Problem: among 9 crystals that contain selenium, find one with a density within 0.100 g/cm³ of 6.093 g/cm³. Method: PET-MAD-S 1.6, in UPET 0.3.1, calculating one candidate after another.

The table below lists the candidates with their mean atomic mass, which is already known.

| candidate | structure | mean atomic mass (u) |
|---|---|---|
| Ir3TeSe5 | Cm | 122.1 |
| MgBeSe2 | R-3m | 47.8 |
| Mg3SnTe2Se2 | Pmmm | 75.6 |
| Al3InSe4 | Pm-3m | 64.0 |
| Pb5Te2SeS2 | I4mm | 143.4 |
| Mg4CdSe5 | R3m | 60.4 |
| PbSeS | P4/nbm | 106.1 |
| Sn3Se2S | P-3m1 | 91.0 |
| La2Se2O | P2_1/c | 90.4 |

We can be guided by a trend seen before in crystals that contain selenium: those with a higher mean atomic mass mostly have a higher density.

The first candidate is Al3InSe4, and its density comes out as 4.989 g/cm³.

The value falls short, which points to a crystal with a higher mean atomic mass. For La2Se2O (mean atomic mass 90.4 u) the calculation yields 6.095 g/cm³.

Since this crystal meets the target, the search is finished after two runs.